Aim: find the pressure at which Zn5CdS6 (P3m1) has a lattice parameter a of 3.882 Å (tolerance 0.001 Å). Method: Stillinger-Weber, run in LAMMPS. Possible settings for the runs: 0, 0.5, 1 and 1.5 GPa only.

The first calculation, at 0 GPa, comes out at 3.900 Å. The result is too high, and pressure usually shortens the lattice parameters. Moved to 1 GPa accordingly, which gives 3.882 Å. That meets the target of 3.882 Å within tolerance. No further runs needed.